For MnNi6Pt (Fm-3m), we look for the strain along [001] under uniaxial stress that brings the mean nearest-neighbour distance to 2.5309 Å, within 0.0010 Å. The runs are done with PET-OMat-S in UPET 0.3.1. Runs can only be done at 0, +0.75, +1.5 and +2.25 %. Nothing in between is available.

We start at 0 % and obtain 2.5514 Å. With the first run at an extreme setting giving too high a value, there was only one way to go, and +1.5 % was run next, giving 2.5376 Å. A straight line through the two latest runs crosses the target at about +2.23 %. The run at +2.25 %, nearest to this, gives 2.5311 Å. The search ends at +2.25 %, where the value of 2.5311 Å meets the target of 2.5309 Å.